Calculations with PBE in GPAW are used to find the share of Li replaced by Na at which LiCoO2 (R-3m) attains a lattice parameter c of 14.941 Å, to within 0.100 Å. Calculations are available only at the settings 0, 33.3, 66.7 and 100 %.

The search begins at 33.3 %, where the result is 14.660 Å. The result lies below the target. Since one run alone does not indicate the direction, a second run follows at 0 %, giving 14.084 Å.

Reversing the direction of the last step, the next run at 66.7 % gives 15.167 Å. No available setting meets the target within the tolerance. The target of 14.941 Å lies between the results for the neighbouring settings 33.3 % and 66.7 %, but neither result is close enough. The nearest is 66.7 %, with 15.167 Å, and a linear interpolation between the two reaches the target at about 52 %.